The aim is to find, among 15 crystals of space group P1 that contain oxygen, a crystal with an effective hole mass of 0.710 mₑ, to within 0.100 mₑ. Each candidate is calculated in turn with PBEsol in VASP.

Known band gaps from earlier calculations, one per candidate:

\begin{tabular}{lr}
\hline
candidate & band gap (eV) \\
\hline
Rb2ZnCdH4I6O2 & 2.67 \\
Zn4AsPH2O10 & 2.78 \\
La3Y3TaNbO14 & 3.16 \\
SiGe2CN4O2 & 3.63 \\
Nb2SbAsO8 & 1.77 \\
ScAl3Ga4O12 & 3.12 \\
MgHgSi2S5O & 0.74 \\
SiGe3As4O2 & 0.48 \\
Na2Ga2Si3GeO12 & 3.89 \\
MgZnSn6O8 & 0.90 \\
Mg2Zn4CdSnO8 & 0.94 \\
HfTi7O16 & 2.41 \\
Mg4ZnCdO6 & 1.94 \\
Ti2SiGeN4O2 & 2.48 \\
Si3GeAs4O2 & 0.70 \\
\hline
\end{tabular}

For crystals of space group P1 that contain oxygen, earlier results show band gap and effective hole mass mostly rising together: a larger band gap usually means a larger effective hole mass. I pick candidates accordingly. The first candidate is MgZnSn6O8, and its effective hole mass comes out as 1.047 mₑ. That is too high, so I turn to a crystal with a smaller band gap: Si3GeAs4O2, at 0.70 eV. It gives 0.537 mₑ. The result is below the target. Next is MgHgSi2S5O, whose band gap is larger at 0.74 eV. It gives 0.697 mₑ. This is the crystal I was looking for, so the search ends here.